For Rh3Si2 (P-3m1), the aim was to find the biaxial strain in the (0001) plane at which the volume per atom reaches 14.295 Å³, to within 0.020 Å³. The calculations were made with LAK in VASP. Runs are possible only at the following settings: -2, -1, 0, +1 and +2 %.

A first run at +2 % gave a value of 14.552 Å³. It is known that stretching a crystal usually gives it more volume. As the value was too high, the next run used +1 %, and the result was 14.416 Å³. A linear estimate based on the last two runs gives about +0.1 %, so I took the nearest available setting, 0 %. It gave 14.302 Å³. With this result the target is met within the tolerance, after three runs.